Among 11 crystals that contain selenium, we look for one with a mean nearest-neighbour distance of 1.8421 Å, within 0.0100 Å. The mean nearest-neighbour distance is calculated with PBEsol+U in VASP for one candidate after another. The following table gives the mean atomic mass of all candidates, known before the search begins.

```
candidate,structure,mean atomic mass (u)
BeCd3Se2S2,P3m1,71.0
MgCr4CdSe8,F-43m,69.7
LaCu2BiSe2O2,P4mm,83.1
ZnCu2SiSe2S2,C2,55.3
MgMnTeSe,Pmm2,71.5
GaCuSeS,Cc,61.1
ZnAlPSe,R3m,50.6
MoSeO6,P4/mmm,33.9
ZnCdSeS,P3m1,72.2
Zn4CdSe4S,Imm2,72.2
Mg3Hg3SeS5,P3m1,76.2
```

A useful guide comes from earlier results for crystals that contain selenium. Those with a higher mean atomic mass mostly have a larger mean nearest-neighbour distance, so we pick candidates with this in mind.

Our first candidate, ZnCdSeS, has a mean nearest-neighbour distance of 2.4304 Å. Too high, then, and so the next candidate should have a lower mean atomic mass. We take MoSeO6 (33.9 u) and find 1.8461 Å. That is close enough to the target of 1.8421 Å, so this crystal is our answer.